## Crystals that contain silver: locating a crystal with a prescribed band gap

From 8 crystals that contain silver, a crystal with a band gap of 0.4 eV, within 0.1 eV, was sought. Each candidate was calculated individually with SCAN+rVV10 in VASP. The table below lists the mean atomic mass, known in advance for each candidate.

| candidate | mean atomic mass (u) |
|---|---|
| CuAg (R-3m) | 86 |
| In3AgSb2Te2 (P-4m2) | 119 |
| TaAgO3 (cubic perovskite) | 67 |
| CdAg2GeTe4 (I-42m) | 114 |
| GaAgTe2 (I-42d) | 108 |
| Cu5Ag (P4/mmm) | 71 |
| AlAgS2 (R-3m) | 50 |
| InAgAuBSe4 (I-4) | 93 |

Earlier results for crystals that contain silver showed that those with a higher mean atomic mass mostly had a smaller band gap. This guided the choice of candidates.

The initial candidate, CdAg2GeTe4, gave a band gap of 0.0 eV.

As the last result was too low, the search moved to a lower mean atomic mass and took GaAgTe2 (108 u), giving 0.5 eV.

This crystal met the requirement, and the search ended after two runs.